At which pressure does the volume per atom of H4SeCN2 (P2_12_12) reach 10.908 Å³, within 0.100 Å³? This is answered by calculations with HSE06+D3 in VASP 6.6.1. We can perform runs at 0, 1, 2 and 3 GPa, but at no other settings.

Run 1 is made at 0 GPa. It gives 11.975 Å³. The present result is too high, and pressure lowers the volume per atom. This points to 1 GPa as the next setting. There the value comes out at 10.957 Å³. With 10.957 Å³, the run at 1 GPa meets the target. The answer is therefore 1 GPa, found after two runs.